Among 17 crystals that contain aluminium, one with a transverse speed of sound of 3.7 km/s, within 0.1 km/s, was searched for by calculating candidates one by one with SCAN in VASP 6.6.1. The table below lists the known mean atomic mass of each candidate.

| candidate | structure | mean atomic mass (u) |
|---|---|---|
| AlSb | wurtzite | 74.37 |
| AlAs | zinc blende | 50.95 |
| AlPd | CsCl type | 66.70 |
| Al2InAsP2 | I-4m2 | 50.94 |
| YAlO3 | R32 | 32.78 |
| Al2SbAs | P-4m2 | 62.66 |
| MgZrAl2O6 | P4/mmm | 26.55 |
| Al4As3P | P-43m | 45.46 |
| Al2BAsP2 | I-4m2 | 33.61 |
| Al3SbAs2 | P3m1 | 58.76 |
| Al4Sb3As | I-42m | 68.52 |
| AlAs | wurtzite | 50.95 |
| CaZrAl2O6 | P4/mmm | 28.13 |
| SrZrAl2O6 | P4/mmm | 32.88 |
| Al4SbAs3 | P-43m | 56.81 |
| Al2GaAsP2 | I-4m2 | 43.43 |
| Al3BiSbP | P3m1 | 73.78 |

Among crystals that contain aluminium, a higher mean atomic mass has mostly gone with a lower transverse speed of sound in earlier results. The search was guided by this relation.

We began with AlAs (zinc blende), whose transverse speed of sound comes out as 3.5 km/s.

The result falls short of the target. Moving to a lower mean atomic mass, we calculated Al4As3P (45.46 u) and obtained 3.7 km/s.

The search among crystals stopped here, with the sought crystal identified after two runs.